The aim is to find, among 12 crystals of space group Fdd2, a crystal whose formation energy is -0.30 eV/atom to within 0.04 eV/atom. Each candidate is calculated in turn with PET-OMAD-S using UPET.

The candidates and their volumes per atom, as obtained in earlier calculations, are as follows:

| candidate | volume per atom (Å³) |
|---|---|
| TiSiGe | 14.62 |
| ZnPCN | 17.71 |
| NaBiS2 | 23.18 |
| Hf2Al3 | 17.78 |
| TiWSn4 | 20.80 |
| NaLiH4N2 | 9.14 |
| Nb4AsP3 | 15.98 |
| AlGaInAs3 | 24.49 |
| TaNb2P3 | 15.53 |
| P2Se5 | 27.99 |
| TiAl3WSn | 19.27 |
| As2Se5 | 28.98 |

The choice of candidates is guided by earlier results for crystals of space group Fdd2, in which a larger volume per atom has mostly gone together with a higher formation energy.

The first candidate is As2Se5, and its formation energy comes out at 0.02 eV/atom. The result is too high, so a crystal whose volume per atom is smaller comes next. That is NaBiS2 (23.18 Å³), which gives -0.76 eV/atom. A straight line through the last two results puts the target at a volume per atom of about 26.60 Å³. Of the remaining candidates, P2Se5 comes closest at 27.99 Å³, and it gives 0.12 eV/atom. Drawing a straight line through the two most recent results suggests a volume per atom near 25.69 Å³, so the next candidate is AlGaInAs3, with 24.49 Å³, which yields -0.30 eV/atom. This is the one we were after, which ends the search after four runs.